The aim here is to find the share of Ga replaced by Al at which MgGa4CdO8 (F-43m) has a band gap of 3.1 eV, within 0.1 eV. The calculations use PBEsol in VASP 6.6.1. Runs exist for 0, 25, 50, 75 and 100 % and for no other settings.

Starting at 50 %, we get 2.8 eV. Too low so far. To see which way the value moves, we add a run at 100 %, which gives 3.6 eV. From the last two runs, a linear estimate gives roughly 69 %. The next run is at 75 %, the nearest available, and gives 3.1 eV. That is within the tolerance, so the search stops here.